The question here is what thickness of a film with (100) faces brings the mean nearest-neighbour distance of RuO2 (rutile) to 1.9239 Å, within 0.0010 Å. Runs with SevenNet-0 in SevenNet 0.13.0 are used to find it. The data set contains runs for 4.5, 6.7, 8.9 and 11.2 Å, and for no other settings.

Starting at 11.2 Å, the calculation gives 1.9349 Å. The search started at one end of the available settings. That first value is too high, so the remaining candidates all lie on one side, and 6.7 Å comes next. Its result is 1.9237 Å. Since this falls within the tolerance, the search is complete.